Search among 15 crystals that contain bromine for one with a Young's modulus of 31.5 GPa, with a tolerance of 0.9 GPa. The Young's modulus of each candidate is calculated in turn, with PBE+D3 in CP2K 2026.2. The table below collects the volume per atom of each candidate, known from previous calculations.

| candidate | structure | volume per atom (Å³) |
|---|---|---|
| Cs2CaZnBr6 | Fm-3m | 34.04 |
| K2IBr | P4/mmm | 37.06 |
| LiAgBrCl | P4/mmm | 21.26 |
| Cs3RbBr2Cl2 | I4/mmm | 47.08 |
| CuBr | zinc blende | 22.43 |
| Cs2IBr | P4/mmm | 47.32 |
| Rb2IBr | P4/mmm | 41.38 |
| AgBr | rock salt | 24.06 |
| SnPbBr6 | R3 | 34.71 |
| Cs2AgSbBr6 | Fm-3m | 36.27 |
| LiBr | zinc blende | 24.17 |
| CsRbCaZnBr6 | F-43m | 33.36 |
| CdHgBr4 | P-4m2 | 33.65 |
| CsRbBr2 | R-3m | 48.11 |
| CsRb3Br2Cl2 | I4/mmm | 43.16 |

Previous data on crystals that contain bromine link a larger volume per atom to a lower Young's modulus in most cases, and that steers which candidate comes next.

First candidate: AgBr, with a Young's modulus of 26.3 GPa. Since this falls short, a candidate with a smaller volume per atom is chosen: LiAgBrCl (21.26 Å³), which returns 36.3 GPa. The linear estimate from the last two results is a volume per atom of about 22.60 Å³. Of the crystals left, CuBr, at 22.43 Å³, is nearest, and it gives 32.1 GPa. The search ends with CuBr, which gives 32.1 GPa, close enough to 31.5 GPa.